Calculations with LDA, run in SIESTA, were used to find the share of Bi replaced by Sb that brings the volume per atom of Bi2Te3 (R-3m) to 32.1 Å³, allowing a deviation of 0.1 Å³. For this question the available runs cover 0, 12.5, 50, 87.5 and 100 % only.

The opening run is made at 87.5 % and comes out at 31.2 Å³. This is too low, and since a single run does not show which way to go, a second one is made at 12.5 %, giving 32.6 Å³. By a linear estimate from the last two runs, the target should lie near 39 %. Using the closest available setting, 50 %, gives 31.9 Å³. Between the neighbouring settings 12.5 % and 50 % the result passes the target of 32.1 Å³, but neither of them lands within the tolerance. The best available is 50 %, which gives 31.9 Å³, and a straight line drawn between the two results meets the target at about 39 %.